### Finding the biaxial strain in the (001) plane that gives KLiTe (P4/nmm) a chosen mean nearest-neighbour distance

Calculations with PBE in GPAW seek the biaxial strain in the (001) plane at which the mean nearest-neighbour distance of KLiTe (P4/nmm) equals 3.102 Å, within 0.001 Å. Runs can be made at -2, -1, 0, +1 and +2 % only.

The search starts at 0 %. This gives 3.099 Å. So far the value was too low. The search moved to +1 % because stretching a crystal usually moves its atoms apart. This run gave 3.102 Å. The value is within the tolerance of the target, so the search stopped.